### Screening crystals of space group Pm by volume per atom

Which of 12 crystals of space group Pm has a volume per atom of 11.1 Å³, within 0.4 Å³? We calculate the volume per atom for one candidate at a time, with vdW-DF-cx in SIESTA.

Here are the candidates with their known mean atomic mass:

| candidate | mean atomic mass (u) |
|---|---|
| NbAlBr2N2 | 51 |
| HfTi3Si4 | 54 |
| InAg9AuSb | 117 |
| W3MoS8 | 75 |
| PtReTe2Se2 | 132 |
| ReMoS4 | 68 |
| Re4Te3S5 | 107 |
| Zr2HfTi3H6 | 43 |
| InAg9AuGe | 113 |
| W3MoTe8 | 139 |
| Mg4ZnCdAs4 | 57 |
| CoNi2PtSi4 | 60 |

In earlier results for crystals of space group Pm, the volume per atom mostly rises with the mean atomic mass, so a higher mean atomic mass points to a larger volume per atom. This guides our choice.

The calculation for Re4Te3S5, the first candidate, gives 20.2 Å³.

The result is above the target, so we move to a lower mean atomic mass. The crystal NbAlBr2N2, at 51 u, gives 17.4 Å³.

Since the value is too high, the next candidate has a lower mean atomic mass: Zr2HfTi3H6 with 43 u, giving 11.3 Å³.

This crystal meets the target within the tolerance, and the search ends after three runs.